### The biaxial strain in the (001) plane at which Zr2HfTiO8 (Cmm2) attains a prescribed band gap

This search seeks the biaxial strain in the (001) plane for which the band gap of Zr2HfTiO8 (Cmm2) equals 3.232 eV within 0.010 eV. All runs are r2SCAN calculations in GPAW. Only the settings -4.5, -3, -1.5 and 0 % are available for calculation.

The first run, at 0 %, gives 3.003 eV.
At the starting setting, which lies at one end of the range, the value came out too low. All remaining candidates lie on one side of this setting. Of these, -1.5 % was run next. Its result is 3.070 eV.
A linear estimate from the last two runs places the target near -5.1 %. The run at -4.5 %, the nearest available setting, gives 3.226 eV.
This is within the tolerance. The search is complete.